## Matching a required effective hole mass within a set of crystals of space group P4mm

Among 9 crystals of space group P4mm, one with an effective hole mass of 1.525 mₑ (within 0.020 mₑ) is sought. Candidates are calculated one after the other with PBE in Quantum ESPRESSO 7.5. Earlier calculations provide band gap for all candidates, as summarised below.

```
candidate     band gap (eV)
In2Ag2IBr2Cl           1.11
Tl2BrCl                2.05
YSc2AlN4               0.44
LiBiSe2                0.35
Sr2H2BrCl              4.07
Li2Pd4BiAsO8           0.49
Rb2BrCl                4.04
TiPbSO2                1.10
ZrHfPb2O6              2.25
```

Since earlier results for crystals of space group P4mm show that a larger effective hole mass is mostly found together with a larger band gap, the candidates were chosen accordingly.

1. A first calculation for In2Ag2IBr2Cl yields 0.797 mₑ.
2. To bring the result up, Rb2BrCl was tried, having a larger band gap of 4.04 eV. It gives 1.529 mₑ.

This crystal meets the tolerance and is the one that was looked for.